We want the thickness of a film with (100) faces that brings the electron affinity of WO3 (P4/ncc) to 5.245 eV, to within 0.100 eV. Calculations with vdW-DF-cx in SIESTA 5.4.2 are used to find it. We did not relax the structures with the same method: that step was done with r2SCAN. The available settings are 5.2, 7.9, 10.5 and 13.1 Å. Calculations at any other setting cannot be requested.

Our first setting is 10.5 Å. The result is 6.878 eV. The result lies above the target. A second run at 5.2 Å is needed to find the direction, and it gives 5.278 eV. Since this is close enough to 5.245 eV, within the tolerance, no further runs are needed. The search took two runs in total.